Search among crystals of three elements for a target effective electron mass

Among 10 crystals of three elements, one with an effective electron mass of 0.166 mₑ is sought. The tolerance is 0.020 mₑ. Calculations use PBEsol in Quantum ESPRESSO and cover one candidate per run. The crystal structures had been relaxed with LDA before these calculations.

For each candidate, the band gap was calculated earlier. The table below collects these values.

| candidate | structure | band gap (eV) |
|---|---|---|
| KMgSb | P4/nmm | 1.33 |
| Mg3ZnO4 | P3m1 | 2.15 |
| AlAgO2 | R-3m | 1.03 |
| Zr3HfO8 | C222 | 4.04 |
| Mg3ZnS4 | P3m1 | 2.73 |
| Al2SbAs | R3m | 0.56 |
| BaTiO3 | R3m | 2.15 |
| Tl2TeCl6 | Fm-3m | 2.19 |
| LiAlO2 | R-3m | 6.72 |
| ScIn5N6 | P31m | 0.72 |

Guide for the search: earlier results for crystals of three elements. In these, the effective electron mass is mostly larger where the band gap is larger.

1. Zr3HfO8 is calculated first. It gives 0.609 mₑ.
2. Since the value is too high, Al2SbAs follows. Its band gap of 0.56 eV is smaller. The calculation gives 0.109 mₑ.
3. A linear estimate from the last two results gives a band gap of about 0.96 eV. The closest remaining candidate is AlAgO2, with 1.03 eV. Its result is 0.310 mₑ.
4. The last two results define a straight line. It reaches the target near a band gap of 0.69 eV. ScIn5N6 is the nearest candidate left, at 0.72 eV. It gives 0.131 mₑ.

Outcome: no crystal found. Range expected for the band gap: 0.72 eV to 1.03 eV. This range follows from the results so far and the search rule. No untried candidate lies within it. Closest result: 0.131 mₑ, obtained for ScIn5N6. Runs made in total: four runs.